Finding the biaxial strain in the (111) plane that gives AlP (zinc blende) a chosen band gap

For AlP (zinc blende), the question is at which biaxial strain in the (111) plane the band gap reaches 1.39 eV, within 0.01 eV. Calculations with PBEsol in VASP answer it one run at a time. Only the following settings can be computed: 0, +1, +2 and +3 %.

We begin at 0 %, which gives 1.45 eV. The first run already used a setting at one end of the available range, and its result came out too high. That leaves only settings on one side to try, so the next run uses +2 %. It gives 1.32 eV. Drawing a straight line through the two most recent results points to about +0.9 %. We take the closest setting, +1 %, and get 1.39 eV. That result lies within the tolerance, and the search ends here, after three runs.